## Which of the crystals of space group Imm2 that contain germanium has the density we want

I looked for a crystal with a density of 3.4 g/cm³, within 0.2 g/cm³, among 12 crystals of space group Imm2 that contain germanium, working through them one at a time with PBEsol in VASP 6.6.1.

I started from the known mean atomic mass of each candidate, listed in the table below.

```
candidate,mean atomic mass (u)
Mg6SiGeSn,40.6
Si2Ge,42.9
Cu2GeS3,49.3
GeSn3C2,75.5
GeAs2Te2S2,77.4
Ge2Sn3C,85.6
Ta2GeTe,140.5
Au2GeS3,93.8
GeBi2Te3Se,136.1
Co5NiSi3Ge3,54.6
V4GeSnC4,44.3
Zr3Ge4Sn2C,81.4
```

Earlier results for crystals of space group Imm2 that contain germanium show that those with a higher mean atomic mass mostly have a higher density, and I used this to guide the choice. To begin with I took Au2GeS3, which gave 7.3 g/cm³. This was too high, which called for a lower mean atomic mass. I chose Si2Ge at 42.9 u, and the result was 3.4 g/cm³. That matches 3.4 g/cm³, so this crystal is the one the search was after.